### Which of the crystals of two elements comes closest to the target effective hole mass

Using PW91 in FLEUR, we searched among 11 crystals of two elements for one whose effective hole mass is 0.28 mₑ, allowing a deviation of 0.05 mₑ, and calculated the candidates one by one. All calculations start from structures that had previously been relaxed with PBEsol.

Previous calculations provide the band gap for all candidates, which are summarised in the table that follows.

| candidate | band gap (eV) |
|---|---|
| BeTe (zinc blende) | 1.979 |
| RbCl (rock salt) | 5.079 |
| SnC (P6_3mc) | 0.876 |
| SiC (zinc blende) | 1.402 |
| NaCl (rock salt) | 5.182 |
| AlN (wurtzite) | 4.211 |
| GaP (wurtzite) | 1.374 |
| PbTe (rock salt) | 0.708 |
| BeO (wurtzite) | 7.668 |
| CdTe (zinc blende) | 0.696 |
| AlP (zinc blende) | 1.603 |

Within crystals of two elements, earlier results show the band gap and the effective hole mass rising together for the most part, with a larger band gap mostly meaning a larger effective hole mass, and this informed the order of the search.

The first candidate was AlN, whose effective hole mass came out as 0.67 mₑ.

The result was too high. We therefore chose a candidate with a smaller band gap, BeTe with 1.979 eV, and obtained 0.28 mₑ.

This is the crystal that was sought, so the search ended here after two runs.